Which of 17 crystals that contain ruthenium has a density of 8.64 g/cm³, within 0.30 g/cm³? The density was calculated with PET-OMAD-S in UPET, one candidate at a time.

We already know the mean atomic mass for all candidates, as shown below.

```
candidate	structure	mean atomic mass (u)
Ti4Be3Ru	Im-3m	39.95
TiTaAl2Ru4	R-3m	85.88
ZrHfTiRuN4	P2/m	59.33
HfNiRuSi2	I-4m2	78.88
RhRu	P4/mmm	101.99
TaNbRuN3	Amm2	69.49
ZrRuN2	R-3m	55.08
LiGa2Ru	Heusler	61.86
Zr2NbRu3Si3	Amm2	73.65
MgRuAs2	R3m	68.80
NbAlAgRu	F-43m	82.21
Ga3Ru	P4_2/mnm	77.56
Sc3Rh2Ru	P-3m1	73.63
Ni2Ir3RuSi3	P3m1	97.71
Ru2Mo2CN3	P3m1	56.01
RuGeSe4	Cmmm	81.60
TaNbRuW	F-43m	139.69
```

Earlier results for crystals that contain ruthenium show that those with a higher mean atomic mass mostly have a higher density. This guides the choice of the next candidate.

First in line is RuGeSe4. Its density is 6.27 g/cm³. The result lies below the target. We therefore moved to a higher mean atomic mass and tried RhRu (101.99 u), which gives 12.64 g/cm³. Drawing a straight line through the two most recent results gives a mean atomic mass of roughly 89.19 u. Among those left, TiTaAl2Ru4 (85.88 u) is nearest, and its result is 10.20 g/cm³. That is too high, so a crystal with a lower mean atomic mass comes next: NbAlAgRu, with a mean atomic mass of 82.21 u. It gives 8.83 g/cm³. This crystal meets the target of 8.64 g/cm³ and is the one we wanted. The search took four runs.